Calculations with HSE06@PBE in GPAW determine which shear strain between [100] and [010] brings the minimum direct gap of Ge2SiN4 (Cc) to 3.83 eV, within 0.01 eV. The crystal structures were relaxed beforehand with PBE. Only the settings 0, +1.2, +2.4 and +3.6 % are accessible to the calculations.

The search starts at 0 %, which gives 3.92 eV. Because the starting setting lies at the edge of the range and its result is too high, the remaining settings all lie on one side. Of these, +1.2 % is run next and yields 3.90 eV. Still short of the target, so the setting is pushed further to +2.4 %. Result: 3.83 eV. That lies within the tolerance, so no further run is needed. Total: three runs.